Biaxial strain in the (100) plane required for a target mean nearest-neighbour distance in Ga2In4AsP5 (Pm)

This section finds, by PBE calculations in VASP 6.6.1, the biaxial strain in the (100) plane at which the mean nearest-neighbour distance of Ga2In4AsP5 (Pm) comes within 0.002 Å of 2.473 Å. Calculations are available only at -2, -1, 0, +1 and +2 %.

The search begins at 0 % with a result of 2.482 Å. The result is too high. The next setting, −2 %, was taken on the side indicated by the fact that stretching a crystal usually moves its atoms apart. It gave 2.465 Å. A straight line through the last two runs reaches the target at about −1.1 %. The nearest available setting is −1 %, which gives 2.473 Å. This satisfies the tolerance for the target value 2.473 Å, and the search ends after three runs.